## Biaxial strain in the (10-10) plane as a control parameter for the density of TaW3C2 (P6_3/mmc)

Calculations with PBEsol in GPAW are used to find the biaxial strain in the (10-10) plane at which the density of TaW3C2 (P6_3/mmc) is 16.73 g/cm³, within 0.02 g/cm³. Runs can be performed at -2.25, -1.5, -0.75 and 0 % and at no other settings.

At 0 %, the first calculation yields 16.44 g/cm³.

The current value is too low. It is known that stretching a crystal usually lowers its density. The search therefore moves to -1.5 %, which yields 16.67 g/cm³.

The last step was in the correct direction but too small. A further step to -2.25 % yields 16.77 g/cm³.

The search ends without a suitable setting. Although 16.73 g/cm³ lies between the results for the adjacent settings -2.25 % and -1.5 %, both fall outside the tolerance. The nearer result is that for -2.25 %, 16.77 g/cm³, and a straight line between the two reaches the target at about -1.95 %.